Question: at which share of O replaced by As does the lattice parameter a of Y2O3 (P-3m1) come to 3.7962 Å, within 0.0300 Å? I answer it with PBEsol calculations in the unnamed code. My choice is limited to 0, 3.7, 5.56 and 11.11 %.

At 3.7 % the result is 3.7172 Å. The result is too low. With only one point I do not know which way to move, so I run 5.56 %: 3.7186 Å. Closer, not there yet. I continue to 11.11 % and get 3.8589 Å. The results for 5.56 % and 11.11 % lie on either side of 3.7962 Å, and these two settings are neighbours. Both are outside the tolerance, so the search stops here. 11.11 % comes closest, with 3.8589 Å. A linear estimate gives 8.6 % for the target.